### Selecting one of the crystals of three elements by its band gap

Among 11 crystals of three elements, one was sought whose band gap came to 2.418 eV, to within 0.080 eV. The candidates were calculated one by one with B3LYP, using VASP. The atomic positions and cells had been relaxed with r2SCAN before the present calculations were made.

The values of the mean atomic mass, known in advance for each candidate, are collected below.

```
candidate          mean atomic mass (u)
Zn4Te3Se (P-4m2)                   90.4
KSbO3 (R-3)                        41.8
Ca3SeS2 (P-3m1)                    43.9
YNbO4 (P-4m2)                      41.0
Ag5I4F (I4/mmm)                   106.6
LaNbO4 (P-4m2)                     49.3
ScBiO3 (R3m)                       60.4
Ga5In3Sb8 (I-4m2)                 104.2
Al2AsP (Cm)                        40.0
ScNbO4 (P-4m2)                     33.6
AlAgS2 (I-42d)                     49.7
```

Earlier results for crystals of three elements had shown that those with a higher mean atomic mass mostly had a smaller band gap, and this guided the choice.

A first calculation, for ScBiO3, gave a band gap of 2.563 eV. The result exceeded the target, and a candidate with a higher mean atomic mass was chosen, Zn4Te3Se at 90.4 u. This gave 2.380 eV. The crystal examined last was accordingly the one being looked for.